Setting the mean nearest-neighbour distance of W2Si3Ge (I4_1md) by means of the strain along [001] under uniaxial stress

To find the strain along [001] under uniaxial stress that gives W2Si3Ge (I4_1md) a mean nearest-neighbour distance of 2.603 Å within 0.002 Å, I ran a series of LDA calculations with VASP. I could run the calculations only at the following settings: -1, 0, +1 and +2 %.

A first run at 0 % resulted in 2.593 Å. The last result was too low, and because stretching a crystal usually moves its atoms apart, the following run used +1 %. It returned 2.603 Å. With this value inside the tolerance, I ended the search, having made two runs.